At which thickness of a film with (001) faces does the band gap of SiO2 (P4_12_12) come to 3.58 eV, within 0.02 eV? The question was answered with LDA calculations carried out in GPAW 26.7.0. Runs are available at 5.2, 6.9, 8.6 and 10.3 Å and at no other settings, which means the setting in question can only be one of these.

The initial run is made at 10.3 Å and gives 3.73 eV.

The first run sat at one end of the available settings, and its value came out too high. That left settings on one side only, so the search moved to 6.9 Å, which gave 3.59 eV.

Since the value is within the tolerance, the search ends at this run, having used two runs in total.